**Pressure and the minimum direct gap of RbPbI2Br (Pmmm): locating a target value**

The task is to find the pressure at which RbPbI2Br (Pmmm) has a minimum direct gap of 2.277 eV. A deviation of 0.010 eV is allowed. Each run is a calculation with revTPSS, done in VASP. The runs can be done at 0, 1.5, 3 and 6 GPa. No other settings are possible.

At 0 GPa, the first calculation gives 2.372 eV. Since the first run sits at the end of the range and gives a value that is too high, only one direction is open. We try 1.5 GPa. This gives 2.316 eV. The last two runs define a straight line. On it, the target lies at roughly 2.5 GPa. The closest setting we can use is 3 GPa, which gives 2.281 eV. This meets the target of 2.277 eV within the tolerance. The search took three runs.

The table below lists all runs described above, in the order in which they were made.

| pressure (GPa) | minimum direct gap (eV) |
|---|---|
| 0 | 2.372 |
| 1.5 | 2.316 |
| 3 | 2.281 |